Using PBEsol in GPAW 26.7.0, we work through 11 films with (110) faces, one at a time, in search of a work function of 3.0 eV within 0.1 eV. The following table shows the mean nearest-neighbour distance of each candidate, taken from earlier calculations.

| candidate | crystal structure | film | mean nearest-neighbour distance (Å) |
|---|---|---|---|
| CoSi2(110) | fluorite | 11.3 Å | 2.294 |
| LiGa2Ir(110) | Heusler | 10.6 Å | 2.562 |
| HfRu(110) | – | 11 Å, Hf at the surface | 2.722 |
| AlFe(110) | CsCl type | 8.0 Å | 2.485 |
| Mn2CdSi(110) | P4/mmm | 5.8 Å | 2.506 |
| Al2CuRu(110) | Cmme | 4.3 Å | 2.480 |
| Ir(110) | fcc | 4.1 Å | 2.544 |
| ScTaGe4(110) | F222 | 6.6 Å | 2.556 |
| Li(110) | fcc | 10.7 Å | 3.027 |
| Ti2HgSn(110) | Pmmm | 7.3 Å | 2.843 |
| PtRu(110) | P4/mmm | 5.7 Å | 2.649 |

For films with (110) faces, earlier results link a larger mean nearest-neighbour distance to a mostly smaller work function, and the search relies on this link.

The first candidate is Mn2CdSi(110), and its work function comes out as 4.4 eV. To bring the result down, we take a crystal with a larger mean nearest-neighbour distance, namely Ti2HgSn(110) at 2.843 Å. Its result is 4.3 eV. Since the result is too high, the next candidate has a larger mean nearest-neighbour distance. We choose Li(110) (3.027 Å) and obtain 3.0 eV. The result matches the target within the tolerance, which identifies this crystal as the one sought.